Here's the question. At what biaxial strain in the (001) plane does the Fermi velocity of MoB (Cmcm) reach 5.55 ×10⁵ m/s, within 0.02 ×10⁵ m/s? We answer it with PBEsol calculations in FLEUR. Structures first, then these numbers. The structures were relaxed with r2SCAN. We can't pick any setting we like. We can run at -1.6, -0.8, 0, +0.8 and +1.6 %, and only there.

Start with 0 %. It comes out at 5.80 ×10⁵ m/s.

That's too high. One run doesn't tell us which way to go. So we try +1.6 % next. It gives 5.56 ×10⁵ m/s. This one is within the tolerance. So we are finished. It took two runs.